This section searches 9 zinc-doped crystals for one whose substitution energy is 6.60 eV, within 0.06 eV. Each candidate is calculated in turn with r2SCAN in the unnamed plane-wave code. For each candidate, the change in volume per atom is already known from earlier calculations and is given below.

| candidate | crystal structure | defect | change in volume (%) |
|---|---|---|---|
| Ag2SeO4 | Fddd | Zn-doped, cell of 28 atoms | −4.2 |
| Ti3AlC | Pm-3m | Zn-doped, cell of 40 atoms | −0.2 |
| YGa3Pt | I-4m2 | Zn-doped, cell of 25 atoms | −0.1 |
| CaLiSn | P-6m2 | Zn-doped, cell of 36 atoms | −0.7 |
| Sr2TaAlO6 | Fm-3m | Zn-doped, cell of 40 atoms | 1.5 |
| AlCuPt2 | P4/mmm | Zn-doped, cell of 32 atoms | 0.0 |
| Ga3InP4 | Amm2 | Zn-doped, cell of 32 atoms | −1.9 |
| Ga4InCu3O8 | Pmm2 | Zn-doped, cell of 32 atoms | 0.6 |
| MgAlAu2 | P6_3/mmc | Zn-doped, cell of 32 atoms | 0.0 |

For zinc-doped crystals, earlier results indicate that the change in volume per atom and the substitution energy tend to rise together: a larger change in volume per atom mostly means a higher substitution energy. The choice of candidates follows this.

The search starts with Zn-doped MgAlAu2, which gives a substitution energy of 0.36 eV. The result is too low. Turning to a larger change in volume per atom, the next candidate is Zn-doped Sr2TaAlO6 (1.5 %), which gives 6.58 eV. This matches the target of 6.60 eV, so the search stops with this crystal.